This entry seeks the biaxial strain in the (0001) plane at which Hf2NbMoN4 (P3m1) has a mean nearest-neighbour distance of 2.239 Å. A deviation of 0.001 Å is accepted. The runs use PET-OMat-S in UPET. Each run must use one of the settings -1.6, -0.8, 0, +0.8 and +1.6 %.

Run one is at +1.6 %. It gives 2.252 Å. The value so far is too high. It is known that stretching a crystal usually moves its atoms apart. The next setting is chosen on the side this points to. That setting is 0 %. It gives 2.245 Å. Drawing a straight line through the last two results gives about -1.37 %. The closest setting available is -1.6 %. It yields 2.239 Å. This lies within the tolerance, and the search ends.